**Locating a desired value of formation energy among crystals that contain zirconium**

Which of 8 crystals that contain zirconium comes to a formation energy of -1.262 eV/atom, within 0.090 eV/atom, was determined through successive SevenNet-0 calculations in SevenNet, one candidate per run. Earlier calculations give the mean nearest-neighbour distance for each candidate, as shown below.

```
candidate  structure  mean nearest-neighbour distance (Å)
Zr2AlN          R-3m                                 2.46
ZrTaAlC3        C2/m                                 2.22
ZrNb7           P2/m                                 2.79
ZrTiS4          P2_1                                 2.47
PbZrO3          Pbam                                 2.18
ZrSiO4         P-3m1                                 1.76
ZrHfPb2O6       I4mm                                 2.15
ZrRu3C         Pm-3m                                 2.22
```

Among crystals that contain zirconium, a larger mean nearest-neighbour distance has in earlier results mostly gone with a higher formation energy, which served as a guide in choosing the next candidate.

The first candidate is ZrSiO4, whose formation energy comes out as -2.819 eV/atom. Since the value falls short of the target, the next candidate is PbZrO3, whose mean nearest-neighbour distance is larger at 2.18 Å. Its result is -2.468 eV/atom. The result lies below the target, and the search moves to a larger mean nearest-neighbour distance. For ZrTiS4 (2.47 Å) the calculation yields -1.271 eV/atom. This crystal is therefore the one that was sought, and the search ended there.